**BiSbS2I2 (Pmn2_1): finding the strain along [100] under uniaxial stress that gives the wanted band gap**

Goal for BiSbS2I2 (Pmn2_1): find the strain along [100] under uniaxial stress that gives a band gap of 1.34 eV, to within 0.01 eV. Runs are done in SIESTA at the LDA level. Calculations are limited to 0, +0.5, +1 and +1.5 %.

Run 1, at 0 %, yields 1.37 eV. First run used the outermost setting, and the value was too high. That leaves settings on one side only. Next: +1 %, which gives 1.30 eV.

A straight line through the last two runs reaches the target at about +0.43 %. The nearest available setting is +0.5 %, which gives 1.34 eV. This meets the target of 1.34 eV. Search ends.